Which of the crystals of space group Cm has the wanted band gap

The task is to find, among 10 crystals of space group Cm, a crystal with a band gap of 4.24 eV. The tolerance is 0.20 eV. The calculations use r2SCAN in VASP, one candidate at a time. Before these calculations, the structures were relaxed with another method. That method was PBE. The following table gives one known value per candidate, the mean atomic mass.

```
candidate   mean atomic mass (u)
ZrHf2SiO8                   50.4
ZrHf2SiSe8                  92.3
NbVW2                      127.9
AlGa3Sb3P                   79.1
ZrHf2SiS8                   61.1
Si4Ge4SnC                   53.4
ZrHf2Ti2N5                  61.4
AlGaIn2S6                   51.9
Y3Al3In2N8                  43.1
Sc3GaO6                     30.1
```

For crystals of space group Cm, earlier results link mean atomic mass and band gap. When the mean atomic mass is higher, the band gap is mostly smaller. This guides the search.

1. The first candidate is AlGaIn2S6. Its band gap comes out at 1.64 eV.
2. The value lies below the target. So the next candidate should have a lower mean atomic mass. We take Sc3GaO6, whose mean atomic mass is 30.1 u. The result is 4.24 eV.

This crystal meets the target within the tolerance. No further candidates are needed.